For Tl (hcp), the transverse strain should reach -0.244 %, within 0.030 %. The task is to find the strain along [0001] under uniaxial stress at which this happens. Each run is an r2SCAN calculation in GPAW. We were limited to runs at -1, -0.5, +0.5 and +1 %.

The first calculation is at +0.5 %. The result is -0.186 %. So far the result is too high. Since a crystal that is stretched in one direction usually shrinks across it, the next setting should be +1 %. The run with +1 % gives -0.350 %. The settings +0.5 % and +1 % are neighbours. The target of -0.244 % lies between their results. Neither result is within the tolerance. The closest one is +0.5 %, with -0.186 %. A straight line between the two results reaches the target at about +0.68 %.